Selection by effective electron mass among crystals of space group R3m

This entry records a search among 8 crystals of space group R3m for one with an effective electron mass of 0.381 mₑ, to within 0.050 mₑ. Candidates are calculated one after another using GFN1-xTB in tblite. The crystal structures were relaxed beforehand with PBEsol.

Earlier calculations provide the band gap for every candidate, as given in the following table.

| candidate | band gap (eV) |
|---|---|
| TiSi6C7 | 0.398 |
| Si7Ge | 0.309 |
| Si4SnC5 | 2.181 |
| Si2C3 | 0.959 |
| Si6GeC7 | 2.245 |
| Si13Ge | 0.368 |
| Si9Ge | 0.345 |
| HfSi6C7 | 1.423 |

Previous results for crystals of space group R3m point to a common tendency, namely that a larger band gap mostly accompanies a larger effective electron mass. This informs the choice.

For TiSi6C7, the first candidate, the calculation gave 1.671 mₑ. Too high. Following the rule of thumb, Si7Ge was chosen next for its smaller band gap of 0.309 eV, and it gave 0.307 mₑ. The value lies below the target. The next calculation was for Si13Ge, which has a larger band gap (0.368 eV), and the result was 0.346 mₑ. This identifies the crystal in question, and no further candidates were examined.